We ask at which biaxial strain in the (001) plane the density of Hf2NiPtSi4 (Pm) reaches 10.18 g/cm³, within 0.01 g/cm³. PBEsol calculations in VASP 6.6.1 answer this. Calculations are available only at -1.5, -0.75, 0, +0.75 and +1.5 %.

The search begins at −0.75 %, with a result of 10.37 g/cm³. So far the value is too high. The next setting is 0 %, chosen because stretching a crystal usually lowers its density. It gives 10.31 g/cm³.

A straight line through the last two runs reaches the target at about +1.63 %. The nearest available setting is +1.5 %. It gives 10.18 g/cm³. The target is reached within the tolerance. In total, three runs were made.